**Finding the pressure that gives FeCoNi2 (F-43m) its target volume per atom**

For FeCoNi2 (F-43m), we are looking for the pressure that gives a volume per atom of 10.741 Å³ within 0.030 Å³. Each run is a SevenNet-0 calculation in SevenNet 0.13.0. The available settings are 0, 3, 6 and 9 GPa, and nothing in between can be run.

We started at 0 GPa and got 10.979 Å³.

Our current value is too high, and pressure lowers the volume per atom. That tells us which side to search, so the next setting was 3 GPa, giving 10.738 Å³. That result falls inside the tolerance, which completes the search.